**Which of the crystals of three elements has the required refractive index**

We look among 13 crystals of three elements for one with a refractive index of 2.09, to within 0.04. Each candidate is calculated separately with r2SCAN+D3(BJ) in the unnamed code. For each candidate we already have the minimum direct gap from previous calculations, as listed here:

```
candidate,structure,minimum direct gap (eV)
ScAlO3,R3c,5.41
CuBS2,I-42d,1.93
SrClF,P4/nmm,6.49
TaAgO3,cubic perovskite,2.68
LuSbO4,I4_1/a,3.09
CuBSe2,I-42d,1.68
AlAgSe2,P3m1,1.64
ZrSiO4,I4_1/amd,5.51
CdTiO3,R3c,3.05
SrTiO3,R3c,2.45
HfCdO3,R-3,3.77
YAl3O6,R3,5.94
CdCN2,R-3m,2.83
```

We rely on a trend seen earlier for crystals of three elements: where the minimum direct gap is larger, the refractive index is mostly lower. This helps decide which candidate comes next.

Run 1: ScAlO3, giving 1.98. That is below the target, so the next candidate should have a smaller minimum direct gap: HfCdO3, whose minimum direct gap is 3.77 eV. It gives 2.07. This crystal meets the target of 2.09 within the tolerance, so it is the one we were looking for, found after two runs.